## MgO (rock salt): reaching a target minimum direct gap by varying the biaxial strain in the (111) plane

We vary the biaxial strain in the (111) plane for MgO (rock salt). The goal is a minimum direct gap of 4.18 eV, within 0.04 eV. The calculations use PBE in Quantum ESPRESSO 7.5. Only a fixed set of settings is available. These are -2.4, -1.2, 0, +1.2 and +2.4 %.

A first run at 0 % gives 4.47 eV. This value is too high. One run does not show which way to go. So we make a second run at +1.2 %. It gives 4.21 eV. The result agrees with 4.18 eV within the tolerance. The search ends after two runs.